**Notes on share of Ni replaced by Pt and the target maximum zone-centre vibration frequency of MnFeNi5Pd (Amm2)**

Target: a maximum zone-centre vibration frequency of 238 cm⁻¹ for MnFeNi5Pd (Amm2), within 2 cm⁻¹. To get there, the share of Ni replaced by Pt is changed and each run is calculated in MACE with MACE-MPA-0. Runs can be done only at 40, 60, 80 and 100 %.

At 60 % the result is 223 cm⁻¹. Too low so far, and one run does not show which way to go. A second run at 100 % gives 204 cm⁻¹. On a linear estimate the target lies at about 28 %. The closest setting that can be run is 40 %: 238 cm⁻¹. Close enough to 238 cm⁻¹. Stopped after three runs.